Finding a wanted formation energy among crystals of space group Amm2

Among 14 crystals of space group Amm2, we look for a formation energy of −2.4741 eV/atom, with a tolerance of 0.1000 eV/atom. The formation energy is calculated with PBEsol in VASP 6.6.1, one crystal after another. The mean nearest-neighbour distance of each candidate is known from previous calculations and is given in the table.

| candidate | mean nearest-neighbour distance (Å) |
|---|---|
| Al2Co3Cu3 | 2.49 |
| ZnHgTeSe | 2.60 |
| Al3InAs4 | 2.48 |
| WMo5C6 | 2.18 |
| Ni5PtSi3 | 2.29 |
| ZrHfSn2Pb4O12 | 2.13 |
| Ca2AuGe | 2.91 |
| TiW2CN2 | 2.15 |
| Ni3Cu3Sn2 | 2.54 |
| Ti3Ga2Cu3B | 2.37 |
| AlIn3O4 | 2.01 |
| NbTlF8 | 1.99 |
| Hf3TiO8 | 2.00 |
| SrCaHf2O6 | 2.11 |

Earlier work on crystals of space group Amm2 shows that their formation energies mostly grow with their mean nearest-neighbour distances, so the mean nearest-neighbour distance of a candidate is a fair guide to its formation energy.

First we calculate WMo5C6 and obtain −0.2263 eV/atom.

Too high, so we pick a smaller mean nearest-neighbour distance. For NbTlF8, with 1.99 Å, we get −2.5359 eV/atom.

This crystal is the one we were looking for.